This search targets an in-plane stress of -1.4 GPa (within 0.3 GPa) for Si4Ge5Sn (Imm2), varying the biaxial strain in the (001) plane. All runs use PBEsol in VASP 6.6.1. Runs can be performed at -2, -1, +1 and +2 %, but not at any intermediate setting.

At -2 %, the first result is -2.9 GPa. Given that more stretching needs more tensile stress, we step from a result that is too low to -1 %. There we find -1.5 GPa. This is within the tolerance, so the search ends here after two runs.